The question addressed was at what strain along [001] under uniaxial stress the density of Ni5Pt (Pmmm) would be 11.702 g/cm³, with a tolerance of 0.006 g/cm³. It was answered by a series of MEAM calculations in LAMMPS. The calculations were restricted to -3, -2, -1 and 0 %, and no other settings were available.

Starting at 0 %, the calculation gave a value of 11.623 g/cm³. The current value was too low, and because stretching a crystal usually lowers its density, the search turned to the side this implied. At -2 % the result was 11.701 g/cm³. The value was within the tolerance, so the search concluded after two runs.